The question was which of 9 crystals that contain aluminium had an electronic permittivity of 4.54, within 0.20. We calculated the electronic permittivity one candidate at a time, with PBE in ABINIT.

The table shows the minimum direct gap of the candidates, as found in earlier calculations.

```
candidate    structure  minimum direct gap (eV)
NaAlH4          I4_1/a                     4.68
AlN        zinc blende                     3.97
Al5GaN6           P31m                     3.63
Al2AsP              Cm                     1.75
ScAl2GaN4           Cm                     3.17
AlP        zinc blende                     3.07
ScAl2GaN4           Pm                     3.26
Al5InP6           P31m                     2.08
Al4AsP3          P-4m2                     1.53
```

Earlier results for crystals that contain aluminium showed a pattern. Those with a larger minimum direct gap mostly had a lower electronic permittivity. This guided the choice.

The first candidate was Al2AsP. Its electronic permittivity came out as 8.76. Too high. The next candidate needed a larger minimum direct gap. AlN had 3.97 eV and gave 4.58. The crystal matched the target. We stopped here.